How the biaxial strain in the (0001) plane changes the density of W3MoSe4S4 (P3m1)

We want the density of W3MoSe4S4 (P3m1) to equal 8.58 g/cm³, within 0.02 g/cm³. The setting we vary is the biaxial strain in the (0001) plane. Each run is a PBE+D3(BJ) calculation in GPAW. Keep in mind that only a few settings are available. They are -3, -2, -1 and 0 %.

At 0 %, the first calculation yields 8.16 g/cm³. The current value is too low. Here the physics helps, since stretching a crystal usually lowers its density. The next setting is therefore -2 %. It gives 8.43 g/cm³.

A straight line through the two latest points crosses the target at roughly -3.1 %. So we go to -3 %, the nearest setting. This gives 8.57 g/cm³. That is what we wanted. The target of 8.58 g/cm³ is reached within the tolerance, and the search ends after three runs.